## Which of the crystals of space group R-3m had the elastic constant C12 we wanted

Among 13 crystals of space group R-3m, we looked for a crystal whose elastic constant C12 came to 23.93 GPa, to within 5.00 GPa, running PET-OMat-S in UPET 0.3.1 for one candidate at a time. Earlier calculations had already given us the mean nearest-neighbour distance of all the candidates. They are listed here.

```
candidate   mean nearest-neighbour distance (Å)
Hf5SiN8                                   2.047
CdFe2Co4Si                                2.390
ScTlSe2                                   2.885
MnFe4Ni2                                  2.424
CoNi6Pt                                   2.401
Nb2SiC                                    2.340
Ti2Fe4GeC                                 2.273
HgAsSe2                                   2.826
NbAgP2                                    2.633
Mn2GaAg4Si                                2.764
Ge2TeSe                                   2.890
Hf2PN                                     2.380
Zr4VN5                                    2.241
```

We relied on a trend from earlier results for crystals of space group R-3m: a larger mean nearest-neighbour distance mostly came with a lower elastic constant C12. We picked CoNi6Pt to start with, and it came out at 163.14 GPa. Since the result was above the target, we moved to a larger mean nearest-neighbour distance and took Ge2TeSe (2.890 Å), which gave 24.03 GPa. That result met the target, and we were done after two runs.